We determine, with LDA in GPAW, the biaxial strain in the (001) plane at which ZnIn2Te4 (I-4) attains a mean nearest-neighbour distance of 2.6511 Å to within 0.0005 Å. Calculations are available only at -1, -0.5, 0, +0.5 and +1 %.

Starting at 0 % gives 2.6565 Å.

Because stretching a crystal usually moves its atoms apart, a value that is too high points to -1 %. It gives 2.6510 Å.

This satisfies the tolerance, and the search is complete after two runs.